Here is the search for a density of 9.8 g/cm³, within 0.6 g/cm³, among 9 crystals of space group Pm-3m. The density was calculated for one candidate at a time, with LDA in the unnamed plane-wave code.

Here are the candidates with their mean atomic mass, which we already know:

| candidate | mean atomic mass (u) |
|---|---|
| I | 126.9 |
| Ni | 58.7 |
| Al | 27.0 |
| Re | 186.2 |
| Si | 28.1 |
| Br | 79.9 |
| Ag | 107.9 |
| Au | 197.0 |
| Nb | 92.9 |

Among crystals of space group Pm-3m, a higher mean atomic mass usually goes with a higher density, at least in earlier results. That steered which candidates I picked. For Re, the first candidate, the density came out as 18.9 g/cm³. With the result too high, I turned to Nb, which has a lower mean atomic mass (92.9 u), and obtained 8.2 g/cm³. A straight line through the last two results puts the target at a mean atomic mass of about 106.9 u. Of those left, Ag comes nearest with 107.9 u, and it gave 9.7 g/cm³. So this is the crystal in question, and the search ended after three runs.